**Search among crystals with the wurtzite structure for a specified effective electron mass**

Which of 11 crystals with the wurtzite structure has an effective electron mass of 0.334 mₑ, to within 0.010 mₑ? Candidates are calculated one after another with PBEsol in Quantum ESPRESSO. The following table lists the band gap of the candidates, taken from previous calculations.

```
candidate,band gap (eV)
GaN,1.92
AlN,4.08
BN,4.95
BeS,3.44
SiGe,0.35
BeO,7.52
BP,0.83
LiI,4.31
ZnO,0.72
CuBr,0.45
BAs,1.01
```

The search is guided by earlier results for crystals with the wurtzite structure: in these, a larger band gap is mostly accompanied by a larger effective electron mass.

The initial calculation, for AlN, returns 0.298 mₑ.

With the value too low, BN is chosen next for its larger band gap of 4.95 eV. The calculation returns 0.408 mₑ.

The straight line defined by the last two results meets the target at a band gap of approximately 4.36 eV. The next calculation is therefore for LiI, whose band gap of 4.31 eV is the closest available, and it gives 0.335 mₑ.

The deviation from the target is within the tolerance, which identifies this crystal as the one sought.